Finding the shear strain between [110] and [001] that gives CdS (zinc blende) a chosen band gap

Which shear strain between [110] and [001] yields a band gap of 0.911 eV (within 0.005 eV) for CdS (zinc blende)? We answer with PBEsol calculations in VASP 6.6.1. Runs are possible at 0, +1.5, +3 and +4.5 %, and at no other setting.

The first run, at 0 %, gives 1.008 eV. We start at the end of the available settings, and the value comes out too high. The remaining settings all lie on one side, so we take +3 % next and find 0.946 eV. The last two runs, joined by a straight line, reach the target near +4.7 %. The run at +4.5 %, the nearest setting, returns 0.911 eV. This matches the target 0.911 eV within the tolerance, so no further run is needed. The search uses three runs.

All runs from the steps above appear below, in the order of calculation.

\begin{tabular}{lr}
\hline
strain (\%) & band gap (eV) \\
\hline
0 & 1.008 \\
3 & 0.946 \\
4.5 & 0.911 \\
\hline
\end{tabular}